### Finding the pressure at which BaTiO3 (P4mm) reaches a target minimum direct gap

We look for the pressure that brings the minimum direct gap of BaTiO3 (P4mm) to 3.740 eV (tolerance 0.020 eV), using G0W0@PBE in VASP. These calculations use structures relaxed earlier with PBEsol. Runs are possible only at 0, 2, 4 and 8 GPa.

The first try uses 8 GPa and yields 3.421 eV. The first run uses the setting at one end of the range and gives a value that is too low. Only settings on one side remain, so 2 GPa comes next. It gives 3.651 eV. A straight line through the last two results puts the target at roughly -0.3 GPa. At 0 GPa, the nearest setting available, the value is 3.732 eV. This lies within the tolerance, so the search ends after three runs.

All runs described above appear here in the order of their execution.

| pressure (GPa) | minimum direct gap (eV) |
|---|---|
| 8 | 3.421 |
| 2 | 3.651 |
| 0 | 3.732 |